## Searching crystals that contain thallium for a chosen elastic constant C33

The question was which of 11 crystals that contain thallium reaches an elastic constant C33 of 146.28 GPa within 5.00 GPa, and we answered it by calculating one candidate at a time with PET-MAD-S 1.6 in UPET.

For each candidate the mean nearest-neighbour distance is already known from earlier calculations:

```
candidate          mean nearest-neighbour distance (Å)
InTlN2 (P3m1)                                   2.1899
Y2TlAs3 (P-6m2)                                 2.9179
CsTlF2 (P4/mmm)                                 2.9036
HfTl2As2S6 (P-3)                                2.4596
NaIn2TlC2 (P-6m2)                               2.5219
TlCuTe2 (I-42d)                                 2.6588
KTlBr2 (P-3m1)                                  3.3184
TlCuSeS (P-4)                                   2.4032
AlTlBi2 (P4/mmm)                                3.2242
Tl2BC2 (I4/mmm)                                 1.8824
Tl2SnAs2S6 (P-3)                                2.4611
```

The choice is guided by earlier results for crystals that contain thallium, in which a larger mean nearest-neighbour distance mostly came with a lower elastic constant C33.

We started with KTlBr2, which gives 29.61 GPa. This is too low, so we turned to a crystal with a smaller mean nearest-neighbour distance: TlCuSeS, whose mean nearest-neighbour distance is 2.4032 Å, gives 76.10 GPa. The value is below the target, and the next candidate therefore has a smaller mean nearest-neighbour distance. For Tl2BC2, with 1.8824 Å, the result is 146.06 GPa. The result falls within the tolerance, so this is the crystal the search was looking for.